Aim of this series: pick out, from 11 crystals that contain nickel, a crystal with a basal-plane Drude plasma energy of 6.55 eV within 0.10 eV, calculating one candidate at a time with r2SCAN in the unnamed code. The crystal structures had been relaxed with PBEsol before these calculations. The table below records the Fermi velocity of the candidates, taken from earlier calculations.

```
candidate         mean Fermi velocity (×10⁵ m/s)
NiAg3 (P-6m2)                               6.20
TiAlNiRh (P4mm)                             3.31
AlNiCu (I4mm)                               6.78
AlNiPt (I4mm)                               5.48
TaNi2 (I4/mmm)                              4.52
NiS (NiAs type)                             3.64
NiCu2Ag (I4/mmm)                            6.18
CoNiCuMo (I-4m2)                            3.03
NiAs (NiAs type)                            6.35
NiCu3 (P-6m2)                               5.73
CoNiSi2 (P4/mmm)                            4.14
```

For crystals that contain nickel, earlier results showed Fermi velocity and basal-plane Drude plasma energy rising together: where the Fermi velocity was higher, the basal-plane Drude plasma energy was mostly higher as well. The candidates were chosen accordingly.

A first calculation on CoNiSi2 gave a basal-plane Drude plasma energy of 5.50 eV.

To bring the value up toward the target, a higher Fermi velocity was tried: AlNiPt, at 5.48 ×10⁵ m/s, which gave 5.78 eV.

Below target, so the search went to NiAs, whose Fermi velocity of 6.35 ×10⁵ m/s is higher. Result: 6.52 eV.

That matched the target of 6.55 eV within the tolerance, and the search among crystals stopped here.